Using SevenNet-0+D3(BJ) in SevenNet, candidates from 10 crystals that contain tellurium are calculated one after the other until one has a formation energy within 0.0200 eV/atom of -0.6288 eV/atom. Previous calculations give these volumes per atom for the candidates.

| candidate | volume per atom (Å³) |
|---|---|
| Ga3InTe4 (P3m1) | 31.2 |
| Hg4Te3Se (P-43m) | 33.9 |
| Al4TeSeS2 (R3m) | 23.9 |
| VCu3Te4 (P-43m) | 24.0 |
| Bi5AsTe5Se4 (P3m1) | 30.1 |
| Bi4Sb4Te5SeS6 (Pm) | 27.5 |
| W4Te3S5 (P3m1) | 19.9 |
| Ga2TeSe (P-6m2) | 27.1 |
| GaTe (C2/m) | 29.7 |
| Sb2TeSe (P3m1) | 29.3 |

Previous data on crystals that contain tellurium link a larger volume per atom to a higher formation energy in most cases, and that steers which candidate comes next.

First candidate: GaTe, with a formation energy of -0.3127 eV/atom. Too high. Next is Al4TeSeS2, which has a smaller volume per atom (23.9 Å³), giving -0.6361 eV/atom. Close enough to -0.6288 eV/atom. This crystal is the one, found after two runs.